We search 12 crystals that contain calcium for an elastic constant C11 of 87.42 GPa, allowing 7.00 GPa either way. One candidate at a time, the elastic constant C11 is calculated with SevenNet-0 in SevenNet.

The table below gives the formation energy for each candidate, taken from earlier calculations.

\begin{tabular}{lrr}
\hline
candidate & structure & formation energy (eV/atom) \\
\hline
Ca2MnFeSi2 & P-4m2 & -0.4032 \\
Ca2MgSO6 & Fm-3m & -2.1197 \\
Ca2TaSnO6 & P4/mmm & -2.4527 \\
BaCaHf2O6 & P4/mmm & -3.3553 \\
Ca2PbCl6 & P-3m1 & -2.0396 \\
Ca2PbF6 & P-3m1 & -3.3749 \\
CaMnS2 & R3m & -1.1690 \\
CaHfO2F2 & R3m & -3.5808 \\
Ca4Te3Se & Pm-3m & -1.7264 \\
SrCaCo8Sn4 & I422 & -0.1214 \\
CaYSbS & P4/mmm & -1.5089 \\
CaZnO2 & I4\_1/amd & -2.1490 \\
\hline
\end{tabular}

Earlier results for crystals that contain calcium show that those with a higher formation energy mostly have a lower elastic constant C11. We use this to guide the choice among the candidates. The first candidate is CaMnS2, and its elastic constant C11 comes out at 62.19 GPa. The result is below the target. We therefore move to a lower formation energy and try CaYSbS (-1.5089 eV/atom), which gives 83.34 GPa. That makes this crystal the one we wanted, and the search is done.